The task is to locate the pressure at which K2TaNbO6 (Fm-3m) reaches an electronic permittivity of 5.837, with a tolerance of 0.004. Calculations were done with PBEsol in Quantum ESPRESSO. Prior to the calculations, each structure was relaxed with LDA. Runs are available only at 0, 2.5, 5 and 7.5 GPa.

The first run, at 0 GPa, gives 5.869. Too high at the extreme setting means every candidate left lies on one side of it. The next run uses 2.5 GPa and returns 5.838. Since this is within tolerance, the search ends after two runs.